Calculations with PBE in CP2K 2026.2 were used to establish the biaxial strain in the (100) plane at which TiO2 (C2/m) attained a minimum direct gap of 2.93 eV, with a tolerance of 0.01 eV. All crystal structures had been relaxed with PBEsol before these calculations. The grid of settings comprised -0.75, 0, +0.75 and +1.5 % only.

The initial setting was -0.75 %, giving 3.00 eV.

The starting run was made at the end of the available range, and its value was too high. Only settings on one side were left, and +0.75 % was tried next. It gave 2.93 eV.

This agreed with the target of 2.93 eV within the tolerance, and no more runs were needed after two runs.